# Identification of a crystal with a target formation energy among crystals of space group Pa-3

For a set of 10 crystals of space group Pa-3, a candidate with a formation energy of -0.2172 eV/atom, within 0.0200 eV/atom, was sought. The calculations were performed with VASP and LDA, one candidate at a time.

The volume per atom of each candidate, as known from earlier calculations, is listed in the following table.

| candidate | volume per atom (Å³) |
|---|---|
| IrO2 | 9.50 |
| SiS2 | 15.19 |
| MnSe2 | 15.85 |
| MnS2 | 13.12 |
| TaSe2 | 20.62 |
| GaAs | 20.26 |
| PdSe2 | 18.94 |
| PtSe2 | 19.02 |
| CuSe2 | 17.93 |
| SnSe2 | 27.66 |

Among crystals of space group Pa-3, a larger volume per atom has been found in earlier results to go mostly with a higher formation energy, and the selection was guided accordingly.

Initially, IrO2 was calculated, and its formation energy was found to be -1.1409 eV/atom.

The value being below the target, the next candidate was SnSe2, which has a larger volume per atom (27.66 Å³). It gave -0.2068 eV/atom.

With this value, the crystal sought was found, and no further candidates were examined.